The question here is which of 11 crystals that contain indium has a volume per atom of 13.20 Å³ to within 0.80 Å³. We calculate the volume per atom candidate by candidate with PBE, using VASP.

We start from the mean atomic mass, known in advance for all candidates:

```
candidate,structure,mean atomic mass (u)
In4Sb2AsP,P1,101
ScGa2InO6,P-3m1,40
InCuAu,Imma,125
AlIn3AsN3,R3m,61
Mg2Ga3InO8,R-3m,36
InCuPCl,P-6m2,61
Al3Ga2InSb6,C2,89
AlInP6O18,P1,24
In4Sb3P,P-43m,107
InCuSeS,Cc,72
In2BN3,P6_3mc,47
```

Among crystals that contain indium, a higher mean atomic mass has mostly gone together with a larger volume per atom in earlier results. This trend guides which candidate we try next.

For In4Sb2AsP, the first candidate, we obtain 32.07 Å³. Being above the target, this calls for a candidate with a lower mean atomic mass. AlInP6O18, at 24 u, gives 13.01 Å³. This is close enough to 13.20 Å³ to satisfy the tolerance, and we take this crystal as the result.